The goal is the share of P replaced by Ge that brings the lattice parameter c of RuP2 (Pnnm) to 2.877 Å, within 0.001 Å. We calculate with PBEsol in VASP 6.6.1. Runs exist only at the following settings: 0, 6.25, 12.5 and 25 %.

A first run at 6.25 % returns 2.864 Å. Too low, but one run leaves the direction unknown. We therefore run at 12.5 %, which yields 2.866 Å.

That step points the right way but falls short, so we go further, to 25 %, which yields 2.877 Å. This value falls within the tolerance of the target, so the search ends here after three runs.